Among 10 crystals that contain copper, one with a density of 7.715 g/cm³, within 0.200 g/cm³, is sought. Candidates are calculated one at a time with r2SCAN in the unnamed code.

Known values of mean atomic mass for the candidates:

```
candidate,mean atomic mass (u)
Mg2AlCuTe4 (I-42m),81.19
CaCu2Sn2 (C2/m),80.92
InCu2Ag (F-43m),87.45
Cs2CuBiCl6 (Fm-3m),75.10
Ni2CuAu3Sn2 (Amm2),126.16
GaCuSeS (Cc),61.08
YCu2 (Imma),72.00
CaCu2Si2 (I4/mmm),44.67
CuSn3 (P4/mmm),104.92
Cu3AsSe4 (P-43m),72.68
```

Among crystals that contain copper, a higher mean atomic mass mostly goes with a higher density, according to earlier results. The search uses this. Calculated first, YCu2 gives 6.778 g/cm³. That is too low, so a crystal with a higher mean atomic mass comes next: CaCu2Sn2, with 80.92 u. It gives 6.359 g/cm³. Against the rule of thumb, CaCu2Sn2 moved the result away from the target. The mean atomic mass alone does not decide, and the search continues. Being too low, the result pointed to a higher mean atomic mass. Mg2AlCuTe4 (81.19 u) was calculated next and gave 4.421 g/cm³. The result for Mg2AlCuTe4 moved away from the target, against the rule of thumb, so the mean atomic mass is not all that counts. The search goes on. Since the result falls short of the target, the next candidate has a higher mean atomic mass. This is CuSn3 (104.92 u), which gives 7.625 g/cm³. Being close enough to 7.715 g/cm³, this crystal ends the search.